Here the target is an effective electron mass of 0.61 mₑ, within 0.02 mₑ. There are 14 crystals that contain gallium to choose from. We work through them one at a time with PBE in SIESTA. We start from known values. Earlier calculations give the band gap listed here for each candidate.

<table>
<tr><th>candidate</th><th>structure</th><th>band gap (eV)</th></tr>
<tr><td>AlGa2P3O12</td><td>C2</td><td>4.59</td></tr>
<tr><td>ZnAl3GaCdO8</td><td>P-1</td><td>1.89</td></tr>
<tr><td>ScGa2In3N6</td><td>Cm</td><td>0.72</td></tr>
<tr><td>Ga5In3P8</td><td>P3m1</td><td>0.67</td></tr>
<tr><td>Zn3AlGaO6</td><td>R3m</td><td>1.33</td></tr>
<tr><td>Al2GaSb2As</td><td>Imm2</td><td>0.47</td></tr>
<tr><td>YGaN2</td><td>P3m1</td><td>1.13</td></tr>
<tr><td>Y5GaN6</td><td>P3m1</td><td>0.89</td></tr>
<tr><td>ScAl2GaSiO8</td><td>Cm</td><td>3.67</td></tr>
<tr><td>Ga3SbP2</td><td>I-4m2</td><td>0.33</td></tr>
<tr><td>Sc2Al3GaN6</td><td>P-1</td><td>1.36</td></tr>
<tr><td>Al3Ga2In2As7</td><td>I-4m2</td><td>0.50</td></tr>
<tr><td>Al2Ga2SiO8</td><td>Cm</td><td>3.04</td></tr>
<tr><td>Sc5GaN6</td><td>C2/m</td><td>0.36</td></tr>
</table>

For crystals that contain gallium, earlier results link band gap and effective electron mass. Where the band gap is larger, the effective electron mass is mostly larger too. That steers the search. We begin with Y5GaN6. It gives 0.33 mₑ. This is below the target. Next comes Al2Ga2SiO8, whose band gap is larger: 3.04 eV. It gives 0.35 mₑ. That is too low. So we pick a crystal with a larger band gap: AlGa2P3O12, whose band gap is 4.59 eV. It gives 0.61 mₑ. That matches 0.61 mₑ. The search ends after three runs.